For GaSe (P6_3mc), the number of layers is varied until the calculated band gap equals 1.269 eV within 0.050 eV. All runs use LDA in VASP. The crystal structures were relaxed beforehand with a different method, PBE+D3(BJ). Calculations are available only at the settings 1, 2, 3 and 4 layers.

The search begins at 3 layers, where the result is 1.062 eV.

A second point is needed, as the value is too low but one run cannot show which way to go. At 4 layers, the result is 0.926 eV.

The last step went in the wrong direction, so the next run is made on the other side, at 2 layers. It gives 1.303 eV.

That result is within the tolerance, and the search is complete after three runs.